Finding a target density among crystals of space group Cmmm that contain sulfur

The task is to find which of 12 crystals of space group Cmmm that contain sulfur has a density of 6.815 g/cm³, within 0.090 g/cm³. We calculate the density for one candidate at a time with PBE in VASP 6.6.1. For every candidate, the mean atomic mass is known beforehand and listed here.

<table>
<tr><th>candidate</th><th>mean atomic mass (u)</th></tr>
<tr><td>GeSnS4</td><td>53.3</td></tr>
<tr><td>W3S8</td><td>73.5</td></tr>
<tr><td>RbHf2AlS4O2</td><td>63.0</td></tr>
<tr><td>VCrS2O2</td><td>33.2</td></tr>
<tr><td>NbCrS2O2</td><td>40.2</td></tr>
<tr><td>NbSO</td><td>47.0</td></tr>
<tr><td>SnPb3S4</td><td>108.6</td></tr>
<tr><td>TaCrS2O2</td><td>54.8</td></tr>
<tr><td>HfTiS4</td><td>59.1</td></tr>
<tr><td>W2SO9</td><td>45.3</td></tr>
<tr><td>S</td><td>32.1</td></tr>
<tr><td>ZrTiS2O2</td><td>39.2</td></tr>
</table>

Within crystals of space group Cmmm that contain sulfur, earlier results link the two properties. Crystals with a higher mean atomic mass mostly have a higher density, and we pick the next candidate with this in mind. The search begins with HfTiS4. Its density is 4.604 g/cm³. That is too low, so we move to a crystal with a higher mean atomic mass: SnPb3S4, at 108.6 u. It gives 6.779 g/cm³. With this result, the crystal we were after has been found.